The task is to determine the pressure at which the effective electron mass of WMoTe4 (P-6m2) reaches 0.417 mₑ, within 0.005 mₑ. This is addressed by calculations with rev-vdW-DF2 in CP2K 2026.2. Calculations are available only at the following settings: 0, 1.5, 3, 4.5 and 6 GPa.

The search begins at 0 GPa, which gives 0.509 mₑ.
The first run used the setting at one end of the available range, and its result was too high. Only settings on one side therefore remain, and the next run uses 3 GPa. It gives 0.440 mₑ.
A straight line through the last two runs reaches the target at about 4.0 GPa. The nearest available setting is 4.5 GPa, which gives 0.419 mₑ.
This satisfies the tolerance, and the search is concluded.